Calculations with revTPSS in VASP 6.6.1 are used to find the biaxial strain in the (001) plane that brings the mean nearest-neighbour distance of CsAuBr3 (I4/mmm) to 2.752 Å, within 0.001 Å. Calculations are available only at the following settings: -2.4, -1.6, -0.8 and 0 %.

A first run is made at 0 %. It gives 2.767 Å. Because stretching a crystal usually moves its atoms apart and the value so far is too high, -1.6 % is the setting to try next. It gives 2.757 Å. A straight line through the two latest runs gives about -2.40 %. Rounded to the nearest setting, -2.4 %, the run yields 2.752 Å. The target of 2.752 Å is thus met within the tolerance, and the search stops here.